Crystals that contain chlorine: search for a crystal with the required band gap

Calculations with HSE06@PBE in GPAW 26.7.0 were run one candidate at a time to find which of 9 crystals that contain chlorine gives a band gap of 1.77 eV within 0.20 eV. The structures were not relaxed in these runs. They had been relaxed earlier with PBEsol. For all candidates, the mean atomic mass was available beforehand, as listed below.

| candidate | structure | mean atomic mass (u) |
|---|---|---|
| Sr4H4BrCl3 | I4mm | 45 |
| Cs2AlInBr4Cl2 | I4/mmm | 80 |
| Ag5I2Cl3 | Immm | 90 |
| Cs2NaSbCl6 | P4/mmm | 62 |
| KCl | CsCl type | 37 |
| Y3ClO4 | P4/mmm | 46 |
| Ba2C2S2IN2Cl | Pm | 55 |
| BaSr3Cl8 | Pm-3m | 57 |
| Cs2PtCl4 | P4/mmm | 86 |

The candidates were ordered using a trend found in earlier results for crystals that contain chlorine: those with a higher mean atomic mass mostly had a smaller band gap. Cs2AlInBr4Cl2 was calculated first. Its band gap came out at 2.74 eV. Since the value exceeded the target, Ag5I2Cl3 was chosen for its higher mean atomic mass of 90 u. The result was 1.92 eV. The requirement was met, and no further crystals were examined.